**Search over share of Ge replaced by C for a chosen Debye temperature of SiGe (zinc blende)**

This entry records a search over share of Ge replaced by C for SiGe (zinc blende). The target is a Debye temperature of 1165.6 K, within 30.0 K, and each run is a PBE calculation in VASP 6.6.1. The available runs cover 0, 25, 75 and 100 % and nothing in between.

I start at 75 % and get 772.0 K.

The result lies below the target. I do not yet know which way to go, so I try 0 %, which gives 451.6 K.

That moved away from the target. I switch to 100 %, on the other side, and get 1147.9 K.

This lies close enough to the target of 1165.6 K, and I stopped after three runs.

The table below gives every run, in the order in which I ran them.

| share replaced (%) | elastic Debye temperature (K) |
|---|---|
| 75 | 772.0 |
| 0 | 451.6 |
| 100 | 1147.9 |